Using PBEsol in the unnamed plane-wave code, I calculate the effective hole mass of 9 crystals of space group C2/m that contain nitrogen one at a time until one reaches 0.52 mₑ within 0.01 mₑ. I list below the known minimum direct gap of the candidates, as obtained in earlier calculations.

| candidate | minimum direct gap (eV) |
|---|---|
| YSc2In2N5 | 1.5 |
| Sc4Al3N7 | 1.2 |
| Y2ScInN4 | 1.4 |
| YIn4N5 | 0.6 |
| Y2Sc2InN5 | 1.2 |
| Y3Sc2InN6 | 0.6 |
| Sc3Al2GaN6 | 0.7 |
| Sc4InN5 | 1.3 |
| YAlN2 | 0.7 |

In earlier results for crystals of space group C2/m that contain nitrogen, the effective hole mass was mostly larger when the minimum direct gap was larger. This guides the search.

The search begins with Sc3Al2GaN6. Its effective hole mass is 0.27 mₑ.

That is too low, so I take a crystal with a larger minimum direct gap next: Y2ScInN4, whose minimum direct gap is 1.4 eV. It gives 0.68 mₑ.

That is too high, so I take a crystal with a smaller minimum direct gap next: Sc4Al3N7, whose minimum direct gap is 1.2 eV. It gives 0.44 mₑ.

Drawing a straight line through the last two points, I expect the target near a minimum direct gap of 1.3 eV. I take Sc4InN5, at 1.3 eV the nearest one left, and get 0.52 mₑ.

With this crystal the search is complete after four runs.